Searching crystals of space group I4/mmm for a given density

I wanted one of 13 crystals of space group I4/mmm with a density of 5.503 g/cm³, within 0.500 g/cm³. The candidates were calculated one by one with MACE-MPA-0 in MACE. For each candidate, the mean atomic mass is already available:

| candidate | mean atomic mass (u) |
|---|---|
| Pb3SeO2 | 122.1 |
| Ag3Pt4 | 157.7 |
| Sr3Ca5 | 57.9 |
| Ta2PbAs2O9 | 61.6 |
| Zn2Ni5Cu | 61.0 |
| Zn2AlCu5 | 59.4 |
| MnFe2 | 55.5 |
| Li2PbSb2O7 | 48.0 |
| Ni2Pt | 104.2 |
| BaAl4 | 49.1 |
| CaSi2 | 32.1 |
| Y2GeO4 | 44.9 |
| KIn4 | 99.7 |

Earlier results for crystals of space group I4/mmm show that a higher mean atomic mass mostly goes with a higher density, so that's a useful guide for picking the next candidate.

First up: Zn2AlCu5, with a density of 7.743 g/cm³. Since the result is above the target, I picked a crystal with a lower mean atomic mass, Y2GeO4 with 44.9 u, and got 5.575 g/cm³. It's within the tolerance, so this is the one. Total: two runs.